Selection from crystals of space group Cmcm that contain boron on the basis of lattice parameter b

A crystal with a lattice parameter b of 8.7255 Å, within 0.0900 Å, was searched for among 9 crystals of space group Cmcm that contain boron. To this end, the lattice parameter b was computed with the unnamed code, using HSE06, for one candidate at a time.

The candidates are listed below together with their known mean atomic mass.

```
candidate  mean atomic mass (u)
TiB                       29.34
VB                        30.88
AgBF4                     32.45
NbB                       51.86
NiB                       34.75
LiBF4                     15.62
NaBF4                     18.30
HfB                       94.65
MoB                       53.38
```

For crystals of space group Cmcm that contain boron, earlier results indicate that the lattice parameter b is mostly larger when the mean atomic mass is higher. This relation was applied in selecting the candidates.

1. A value of 7.2151 Å was obtained for the first candidate, LiBF4.
2. This result is too low, so a crystal with a higher mean atomic mass was chosen next: NbB, whose mean atomic mass is 51.86 u. It gave 8.7019 Å.

This crystal is therefore the one that was sought, and the search was ended.